# Finding a crystal with a wanted lattice parameter a among crystals of space group Fm-3m that contain oxygen

This search covers 8 crystals of space group Fm-3m that contain oxygen. The aim is a lattice parameter a of 7.48 Å, with a tolerance of 0.03 Å, and the lattice parameter a is computed with PBEsol in GPAW for one candidate at a time. To guide the choice, the table gives the mean atomic mass of every candidate, which we already have.

```
candidate  mean atomic mass (u)
PbAsO3                       66
LaYAl2O6                     38
Ba2MnWO6                     61
Ba2ZrPbO6                    67
Ba2TiPbO6                    63
Ba2HfPbO6                    76
Sr2ZnMoO6                    43
Sr2InPO6                     42
```

Earlier results for crystals of space group Fm-3m that contain oxygen show that those with a higher mean atomic mass mostly have a larger lattice parameter a. We use this to guide the choice of candidates. A first run for Ba2MnWO6 yields 8.17 Å. The target lies lower, so we went to a crystal with a lower mean atomic mass: LaYAl2O6, at 38 u, which gives 7.47 Å. This is within the tolerance, so this crystal is the one sought.